### Search over pressure for a target lattice parameter a in Rb3Na2Br5 (I4/mmm)

We want to know the pressure at which Rb3Na2Br5 (I4/mmm) has a lattice parameter a of 4.46 Å, to within 0.02 Å. The runs below were done with PBE in VASP. Keep in mind that runs exist for 0, 2, 4, 6 and 8 GPa only.

At 0 GPa, the first run gives 4.77 Å. At this point the result is too high. It is known that pressure usually shortens the lattice parameters. The search therefore continues with 2 GPa, and the value becomes 4.59 Å.

A straight line through the two latest points meets the target at roughly 3.4 GPa, so the next run is at the nearest available setting, 4 GPa. It yields 4.47 Å. Since this is within the tolerance, the search is complete.